Tuning the band gap of Cd4Te2SeS (P3m1) by strain along [0001] under uniaxial stress

At which strain along [0001] under uniaxial stress does the band gap of Cd4Te2SeS (P3m1) reach 0.727 eV, within 0.010 eV? HSE06 calculations in PySCF 2.15.1 answer this. All crystal structures had been relaxed with PBEsol before these calculations. Only -2, -1, 0, +1 and +2 % are available as settings for the runs.

The run at +1 % comes first and returns 0.673 eV. Since one run cannot tell which way raises the value, the next run is at -1 %, giving 0.783 eV. The linear estimate from the last two runs is about 0.0 %, so the next run is at 0 %, the closest available setting: 0.731 eV. The result is close enough to 0.727 eV, and the search ends here.